Among 12 films with (010) faces, a crystal with an electron affinity of 3.81 eV within 0.09 eV is sought. The electron affinity is obtained for one candidate after another from PBE calculations in CP2K. The calculations were performed on structures that had been relaxed beforehand with PBEsol.

The candidates and their band gap, as obtained in earlier calculations, are listed in the table below.

```
candidate         crystal structure             film  band gap (eV)
GeSnTeSe(010)                    Cm           10.4 Å          0.525
Ge5Te3S2(010)                    Cm            6.0 Å          0.573
In3SbAsP(010)                  Imm2            4.4 Å          1.013
Sc2Sb2Te5Se(010)                 Cm            8.0 Å          0.332
AlGa2As3(010)                  Imm2           18.1 Å          0.869
SiGeO4(010)                  P2_1/c            8.6 Å          2.997
AlGaB2N4(010)                    Cm            5.7 Å          2.543
Al3InAs4(010)                    Cm            6.1 Å          0.347
Sc2TiSiO7(010)                   Cm            8.7 Å          3.889
Si3Ge2Sn(010)                  Imm2  4.0 Å, H-capped          1.506
KLaC2O6(010)                   C2/m            5.0 Å          3.997
ScIn2Cu3O6(010)                C2/m            4.9 Å          0.681
```

Among films with (010) faces, a larger band gap has in earlier results mostly gone with a smaller electron affinity. The choice of candidates is guided accordingly.

For AlGaB2N4(010), the first candidate, the calculated electron affinity is 2.88 eV. To raise the result, the next crystal has a smaller band gap: In3SbAsP(010), at 1.013 eV. Its calculation gives 3.79 eV. This crystal matches the target of 3.81 eV within the tolerance. The search ends after two runs.